## The mean nearest-neighbour distance of Si7SnC8 (Pm) as a function of biaxial strain in the (001) plane, with a search for a target value

For Si7SnC8 (Pm), I want the biaxial strain in the (001) plane that puts the mean nearest-neighbour distance at 1.923 Å, within 0.001 Å. The runs use GFN1-xTB in tblite 0.8.0. I could only run the calculations at -1.5, -0.75, 0, +0.75 and +1.5 %.

The first run, at 0 %, gives 1.930 Å. Because stretching a crystal usually moves its atoms apart and the current value is too high, the next setting to try is −0.75 %. It gives 1.923 Å. That is close enough to 1.923 Å: −0.75 % gives 1.923 Å. I needed two runs.